## Finding the biaxial strain in the (111) plane that gives SrSnO3 (cubic perovskite) a target density

The target here is a density of 6.185 g/cm³ for SrSnO3 (cubic perovskite), accepted within 0.020 g/cm³. Runs at different values of the biaxial strain in the (111) plane are calculated with HSE06 in VASP 6.6.1 until one meets it. Calculations are possible at -1.5, 0, +1.5 and +3 %. Settings in between these values are not covered.

The first run, at +3 %, gives 6.069 g/cm³. A result that is too low can be corrected with a known relation, namely that stretching a crystal usually lowers its density. Following it, the search continues at 0 %, which gives 6.311 g/cm³.

From the last two runs, a linear estimate puts the target at about +1.6 %. The run is made at +1.5 %, the nearest available setting, and gives 6.190 g/cm³. This value matches 6.185 g/cm³ within the tolerance, which ends the search.